Which of 14 films that contain tin has an electron affinity of 3.738 eV, within 0.100 eV? To find out, the electron affinity is calculated for one candidate at a time with PBEsol in the unnamed plane-wave code. Earlier calculations give the band gap of each candidate, and these values are listed in the table below.

| candidate | crystal structure | film | band gap (eV) |
|---|---|---|---|
| WSnO4(110) | I4_1md | 4.8 Å | 3.5 |
| Ge3Sn(110) | C2/m | 8.0 Å, H-capped | 1.1 |
| GeSnPb3C3(11-20) | P3m1 | 7.9 Å | 0.4 |
| SrCdSnH2(11-20) | P3m1 | 7.1 Å | 0.7 |
| MgSn2Pb2Se5(010) | Imm2 | 12.0 Å | 0.5 |
| Ge4Sn2Te3Se3(010) | Cm | 18.8 Å | 0.3 |
| SnSeS(110) | Imma | 13.3 Å | 0.4 |
| SnSe(001) | rock salt | 8.9 Å | 0.2 |
| Ag2SnTe2Se(010) | Cmc2_1 | 20.1 Å | 0.2 |
| HfSnO4(100) | Cmmm | 13.6 Å | 1.5 |
| Si2Ge3Sn(11-20) | P3m1 | 4.1 Å, H-capped | 2.0 |
| Si3Sn(100) | C2/m | 6.6 Å, H-capped | 1.1 |
| SnPb4Se5(110) | I4/mmm | 6.1 Å | 0.9 |
| GeSn5C4(11-20) | R3m | 3.7 Å | 0.7 |

Among films that contain tin, a larger band gap has mostly gone together with a smaller electron affinity in earlier results, and the search uses this to decide which candidate to try.

The first candidate is WSnO4(110), and its electron affinity comes out as 2.818 eV. Since the value lies below the target, we turn to a crystal with a smaller band gap, namely Si2Ge3Sn(11-20) with 2.0 eV, and obtain 2.998 eV. The result falls short of the target. We therefore choose Ge3Sn(110), with its smaller band gap of 1.1 eV, and the calculation gives 3.643 eV. Because this result meets the target of 3.738 eV within the tolerance, this crystal is the one the search was after.